Change in volume per atom of TaC (rock salt) as a function of pressure

For TaC (rock salt), we look for the pressure that gives a change in volume per atom of -1.65 % within 0.08 %. The change in volume per atom is calculated with revTPSS, using VASP 6.6.1. For this question, the set of allowed settings is fixed: 2, 4, 6 and 8 GPa.

We start at 2 GPa. The result is -0.58 %.

The result of the first run, made at the edge of the range of settings, was above the target. This leaves settings on one side only. Of these, 4 GPa is run next, with the result -1.15 %.

The linear estimate from the last two runs is about 5.8 GPa. At 6 GPa, the nearest available setting, the result is -1.69 %.

This is within the tolerance, so the search ends.

The following table summarizes every run above, listed in the sequence in which it was done.

| pressure (GPa) | change in volume (%) |
|---|---|
| 2 | -0.58 |
| 4 | -1.15 |
| 6 | -1.69 |